Which of 10 point defects in crystals that contain nitrogen has a defect formation energy of 5.538 eV, within 0.200 eV? We calculate the defect formation energy for one candidate at a time with PET-OMat-S in UPET.

The table below lists the outward shift of the neighbours of each candidate from earlier calculations.

| candidate | crystal structure | defect | mean outward shift of neighbours (Å) |
|---|---|---|---|
| HfTi2CN2 | Imm2 | N vacancy (site 1 of 2), cell of 29 atoms | 0.072 |
| AlInSbN | P3m1 | Sb-on-Al antisite, cell of 36 atoms | -0.015 |
| Zr3Si3N8 | R3 | Si vacancy, cell of 27 atoms | 0.505 |
| ZrHf4N5 | C2/m | Hf vacancy (site 1 of 2), cell of 29 atoms | 0.109 |
| Zr4HfC2N3 | R-3m | Zr vacancy (site 2 of 2), cell of 29 atoms | 0.119 |
| Zr2Nb3SiCN3 | Cm | Nb vacancy (5-fold site), cell of 29 atoms | 0.068 |
| Ta2CN | P3m1 | N vacancy, cell of 35 atoms | -0.145 |
| GaInN2 | R3m | Ga vacancy, cell of 27 atoms | 0.342 |
| Al5InN6 | P2/m | Al vacancy (site 2 of 3), cell of 23 atoms | 0.135 |
| GaIn3N4 | Pm | N vacancy (site 3 of 8), cell of 31 atoms | 0.048 |

Earlier results for point defects in crystals that contain nitrogen show that those with a larger outward shift of the neighbours mostly have a higher defect formation energy. This guides the choice of the next candidate.

The search begins with the Si vacancy in Zr3Si3N8, which gives 6.259 eV.

This is too high, so the next candidate has a smaller outward shift of the neighbours: the Al vacancy in Al5InN6, with 0.135 Å. It gives 6.709 eV.

The rule of thumb fails for the Al vacancy in Al5InN6, whose result moved away from the target. Since the outward shift of the neighbours is not the only factor, we keep searching. Since the value is above the target, the next choice is the N vacancy in GaIn3N4, whose outward shift of the neighbours is smaller at 0.048 Å. The result is 1.819 eV.

A straight line through the last two results puts the target at an outward shift of the neighbours of about 0.114 Å. Of those left, the Zr vacancy in Zr4HfC2N3 comes nearest (0.119 Å), and it gives 5.595 eV.

With this result the target of 5.538 eV is met, and the search among the crystals is complete.